**Which of the films with (0001) faces has the ionisation energy we are after?**

Here the goal is an ionisation energy of 6.285 eV, to within 0.200 eV, and the candidates are 14 films with (0001) faces. Using PBEsol in Quantum ESPRESSO, we calculate them one at a time.

The table below collects the mean nearest-neighbour distance of each candidate, taken from earlier calculations.

```
candidate	crystal structure	film	mean nearest-neighbour distance (Å)
Ba3GaN3(0001)	P6_3/m	8.5 Å	2.2332
Ga2O3(0001)	R-3c	6.7 Å	1.8642
GeO2(0001)	P3_121	9.5 Å	1.7444
In2O3(0001)	R-3c	4.8 Å	2.0242
Ba9Al2GaN9(0001)	–	8 Å, Al at the surface	2.2068
Te(0001)	P3_121	6.0 Å	3.0297
GaInO3(0001)	R-3	9.4 Å	1.9845
SiO2(0001)	P3_121	7.3 Å	1.5868
Ba9GaIn2N9(0001)	–	8 Å, In at the surface	2.3232
Sr3AlN3(0001)	P6_3/m	13.3 Å	2.1480
SrCd2As2(0001)	P-3m1	22.0 Å	2.7739
Al2O3(0001)	P3_121	8.3 Å	1.7108
CaSnO3(0001)	R-3	20.3 Å	2.1033
Sc2O3(0001)	R-3c	7.1 Å	2.0212
```

Past results for films with (0001) faces point the way, since a larger mean nearest-neighbour distance in these crystals has mostly come with a lower ionisation energy.

The search begins with Sr3AlN3(0001), giving 3.438 eV. The result is below the target, so we turn to a crystal with a smaller mean nearest-neighbour distance, namely SiO2(0001) (1.5868 Å), which gives 8.494 eV. The last two results, joined by a straight line, reach the target at a mean nearest-neighbour distance of about 1.8320 Å. Among the remaining crystals, Ga2O3(0001) is nearest with 1.8642 Å, giving 7.192 eV. The linear estimate from the last two results is a mean nearest-neighbour distance of about 2.0574 Å. That makes In2O3(0001), with 2.0242 Å, the nearest remaining match, and it gives 5.606 eV. A straight line through the last two results puts the target at a mean nearest-neighbour distance of about 1.9557 Å. Of the crystals left, GaInO3(0001) comes closest, at 1.9845 Å, and it gives 6.419 eV. With this result, the search is over: this is the crystal we wanted, found after five runs.